This section searches 14 crystals of space group C2 for an effective hole mass of 0.887 mₑ, with a tolerance of 0.100 mₑ. Each candidate is calculated in turn with PBE using GPAW. The minimum direct gap of the candidates, as obtained in earlier calculations, is summarised in the following table.

| candidate | minimum direct gap (eV) |
|---|---|
| Ge3Pb2C5 | 0.97 |
| Si3CO8 | 5.81 |
| Mg2SiSnAs4 | 0.84 |
| SiSn2CO8 | 2.52 |
| Al7As4P3 | 1.70 |
| ZnHg2S3 | 1.58 |
| Nb2S5 | 0.72 |
| SiGe7Sn2C10 | 1.46 |
| Si2GeSn3N8 | 1.02 |
| B3BiO6 | 4.27 |
| Si4GeSnO12 | 3.73 |
| Al3Ga2InSb6 | 0.38 |
| MgTi2Hg3Se8 | 0.61 |
| In2CdTe2Se2 | 0.72 |

Within crystals of space group C2, earlier results link a larger minimum direct gap to a larger effective hole mass in most cases. The candidates are chosen accordingly.

The search starts with SiGe7Sn2C10, whose effective hole mass comes out as 0.360 mₑ. The result lies below the target. The search therefore moves to ZnHg2S3, whose minimum direct gap is larger at 1.58 eV, and obtains 0.833 mₑ. This crystal fulfils the condition, which concludes the search.